Screening crystals of space group P4/mmm for a set value of mean nearest-neighbour distance

We look for a crystal among 8 crystals of space group P4/mmm with a mean nearest-neighbour distance of 2.209 Å, to within 0.020 Å. Each run covers one candidate, with PET-MAD-S 1.6 in UPET.

The mean atomic mass of each candidate is already known:

| candidate | mean atomic mass (u) |
|---|---|
| Ba2ZrSnO6 | 58.06 |
| CaSn2PbO6 | 58.07 |
| Rb2SnPbI6 | 125.82 |
| TaW2Mo3 | 139.41 |
| Zn4Bi2S | 101.65 |
| TiTaRu2 | 107.74 |
| Rb2CuBiCl6 | 65.62 |
| Ba2ScNbO6 | 50.85 |

Earlier results show that for crystals of space group P4/mmm the mean atomic mass and the mean nearest-neighbour distance mostly rise together: a higher mean atomic mass, a larger mean nearest-neighbour distance. The choice follows this rule.

Rb2SnPbI6 comes first and gives 3.373 Å. Too high. We move to a lower mean atomic mass and take Ba2ScNbO6 (50.85 u), which gives 2.173 Å. A linear estimate from the last two results places the target near a mean atomic mass of 53.10 u. The closest remaining candidate is Ba2ZrSnO6, at 58.06 u, which gives 2.246 Å. The search has ended without a match. The results so far and the search rule put the wanted mean atomic mass between 50.85 u and 58.06 u, but no untried candidate falls in that range. The closest result came from Ba2ScNbO6, with 2.173 Å.